Here we look for a strain along [001] under uniaxial stress that brings the transverse strain of VNiCu (Imm2) to -0.376 %. The tolerance is 0.080 %. The runs use PBEsol in the unnamed plane-wave code. The calculations can be done at -3, -1.5, +1.5 and +3 %. No other settings are available.

We start at -3 %. The result is 0.825 %. The last value was too high. Since a crystal that is stretched in one direction usually shrinks across it, the right move is toward +1.5 %. The result there is -0.411 %. This is close enough to the target of -0.376 %, and we stop after two runs.